From 9 crystals with the Heusler structure that contain silicon, a crystal with a transverse speed of sound of 3.292 km/s, within 0.060 km/s, was sought. Each candidate was calculated individually with PBEsol in VASP 6.6.1. For each candidate, the mean nearest-neighbour distance was already available from earlier calculations and is listed here.

```
candidate,mean nearest-neighbour distance (Å)
Mn2ReSi,2.47
FeCo2Si,2.40
MnCo2Si,2.41
Mn2MoSi,2.48
LiNi2Si,2.37
LiPd2Si,2.54
RuWSi2,2.58
LiCu2Si,2.46
LiAg2Si,2.67
```

The choice was guided by earlier results for crystals with the Heusler structure that contain silicon, in which a larger mean nearest-neighbour distance mostly went with a lower transverse speed of sound.

The initial candidate, LiAg2Si, gave a transverse speed of sound of 2.340 km/s. The next candidate, LiPd2Si, was chosen for its smaller mean nearest-neighbour distance of 2.54 Å, because the previous value was too low. It gave 2.400 km/s. Since the value fell short of the target, the next candidate had a smaller mean nearest-neighbour distance. This was FeCo2Si (2.40 Å), which gave 3.276 km/s. With this result, the crystal that was looked for had been found.